The aim is to identify which of 10 crystals of three elements has a maximum zone-centre phonon frequency without LO shift of 534.26 cm⁻¹, to within 20.00 cm⁻¹. The maximum zone-centre phonon frequency without LO shift is calculated with MACE-MPA-0 in MACE 0.3.16, one candidate at a time. For each candidate, the mean nearest-neighbour distance has been determined in previous calculations, as summarised in the table below.

| candidate | mean nearest-neighbour distance (Å) |
|---|---|
| YGaO3 (R-3c) | 2.04 |
| CrMoC2 (P-3m1) | 2.11 |
| WMo4C5 (Amm2) | 2.19 |
| Al2CuAg (P4/mmm) | 2.66 |
| Fe2NiCu (P3m1) | 2.53 |
| NaAu4Bi2 (R-3m) | 2.95 |
| FeNi2Ir (Pmm2) | 2.54 |
| InAuO (P4/mmm) | 2.38 |
| La2Al8Ru (P4/mmm) | 2.86 |
| TiCr3Si4 (R3) | 2.37 |

The choice of candidates draws on earlier results for crystals of three elements, which indicate that a larger mean nearest-neighbour distance mostly goes together with a lower maximum zone-centre phonon frequency without LO shift.

For Fe2NiCu, the first crystal considered, the maximum zone-centre phonon frequency without LO shift comes out as 239.55 cm⁻¹.

Since the result falls short of the target, the next candidate is chosen with a smaller mean nearest-neighbour distance. This is YGaO3, with a mean nearest-neighbour distance of 2.04 Å, and its calculation yields 684.41 cm⁻¹.

The straight line defined by the last two results reaches the target at a mean nearest-neighbour distance of approximately 2.21 Å. The next calculation is therefore made for WMo4C5, whose mean nearest-neighbour distance of 2.19 Å is closest, and gives 584.57 cm⁻¹.

Drawing a straight line through the two most recent results, the target corresponds to a mean nearest-neighbour distance of roughly 2.27 Å. Among the candidates left, TiCr3Si4, with 2.37 Å, lies closest, and its calculation gives 418.08 cm⁻¹.

The search ends here without success. On the basis of the results so far and the rule that directed the search, the wanted crystal would have a mean nearest-neighbour distance between 2.19 Å and 2.37 Å. Among the candidates not yet tried, none lies in this interval. The closest value reached was WMo4C5's, 584.57 cm⁻¹.